I wanted to know at which pressure the band gap of BN (zinc blende) reaches 9.850 eV, within 0.009 eV. I answered this with calculations using GFN1-xTB in tblite. Calculations are possible at 0, 1.5, 3 and 6 GPa only, and at no other setting.

At 0 GPa, the first run gives 9.759 eV. The first run was at an extreme setting and gave a value that was too low. Only settings on one side of it remain, so I continued with 1.5 GPa, which gives 9.804 eV. A straight line through the two latest runs points to about 3.0 GPa. The nearest available setting is 3 GPa, where I obtained 9.849 eV. I accepted this value, since it lies within the tolerance, and made no further runs.